The search described here concerns the share of Ge replaced by Si at which the bulk modulus of Ge (diamond) attains 76 GPa, allowing a deviation of 1 GPa. It relies on calculations with Tersoff, run in LAMMPS. Only the settings 0, 37.5, 50, 87.5 and 100 % are accessible to calculation.

An initial calculation at 100 % yields 98 GPa. The search began at the edge of the range of settings, where the computed value proved too high. All remaining candidates lie on a single side, and among them 87.5 % is examined next, with a result of 95 GPa. Drawing a straight line through the two most recent runs gives an estimate of about 8 %. Of the available settings, 0 % lies nearest, and the run there gives 76 GPa. This agrees with the target within the tolerance, so no further calculation is required.